A crystal with a chosen minimum direct gap from among crystals that contain silicon

We search 11 crystals that contain silicon for one with a minimum direct gap of 2.0 eV (to within 0.2 eV), calculating candidates one by one with PBE in CP2K. The geometries used here come from earlier relaxations with r2SCAN.

For all candidates, the mean atomic mass is known in advance:

```json
[
  {"candidate": "HfSiS4 (I4_1/amd)", "mean atomic mass (u)": 55.8},
  {"candidate": "Si2GeSnO8 (Pm)", "mean atomic mass (u)": 31.3},
  {"candidate": "SiGeO4 (P321)", "mean atomic mass (u)": 27.5},
  {"candidate": "HfSiO4 (Pmma)", "mean atomic mass (u)": 45.1},
  {"candidate": "Si3Ge2Sn (P3m1)", "mean atomic mass (u)": 58.0},
  {"candidate": "SiGeO4 (Pmma)", "mean atomic mass (u)": 27.5},
  {"candidate": "ZrSiC2 (P6_3mc)", "mean atomic mass (u)": 35.8},
  {"candidate": "SiGeSn4O8 (P3m1)", "mean atomic mass (u)": 50.3},
  {"candidate": "Y2SiGeO7 (Cm)", "mean atomic mass (u)": 35.5},
  {"candidate": "SiSn (P3m1)", "mean atomic mass (u)": 73.4},
  {"candidate": "SiGe (P-6m2)", "mean atomic mass (u)": 50.4}
]
```

Since earlier results for crystals that contain silicon mostly pair a higher mean atomic mass with a smaller minimum direct gap, we choose candidates accordingly.

SiGe comes first, and its minimum direct gap is 0.6 eV. The value is too low, and Y2SiGeO7, having a lower mean atomic mass of 35.5 u, is therefore examined. It gives 4.6 eV. A straight line through the last two results puts the target at a mean atomic mass of about 45.2 u. The closest remaining candidate is HfSiO4 (45.1 u), which gives 4.3 eV. The result is above the target. Next is SiGeSn4O8, with a higher mean atomic mass of 50.3 u, giving 1.5 eV. We stop the search after four runs. Our results indicate a mean atomic mass in the range from 45.1 u to 50.3 u for the wanted crystal, aiming at 2.0 eV. None of the candidates not yet tried falls within this window. SiGeSn4O8's result, 1.5 eV, came closest.